The question considered here is which of 9 crystals of four elements has a minimum direct gap of 2.761 eV, within 0.100 eV. The minimum direct gap is calculated for one candidate at a time with r2SCAN in VASP 6.6.1.

For each of the candidates, the formation energy is already known from previous calculations and is shown below.

```
candidate	structure	formation energy (eV/atom)
HfZnCu2Se4	I-42m	-0.755
YTaNi2Sn2	R3m	-0.535
NaLuCo4O8	F-43m	-1.800
ScAl3Ga4N8	Pm	-1.167
KAgSiF6	F-43m	-2.898
Mg5HgTe3S3	P3m1	-1.057
Sr3HfTi2O9	P-3m1	-3.567
Ba3AlPO7	P6_3mc	-3.066
Cs2PdBr3Cl	Amm2	-1.534
```

The selection is guided by a trend found earlier for crystals of four elements: those with a higher formation energy tend to have a smaller minimum direct gap. Starting with HfZnCu2Se4, one obtains a minimum direct gap of 1.190 eV. As the result falls short of the target, the next candidate should have a lower formation energy. NaLuCo4O8, with -1.800 eV/atom, gives 1.677 eV. Being too low, this result points to a crystal with a lower formation energy. The choice falls on KAgSiF6 (-2.898 eV/atom), which yields 3.802 eV. The search ends without a match. From the results so far and the rule that guided the search, the wanted crystal should have a formation energy between -2.898 eV/atom and -1.800 eV/atom. None of the untried candidates falls in that range. The closest result was that of KAgSiF6, at 3.802 eV.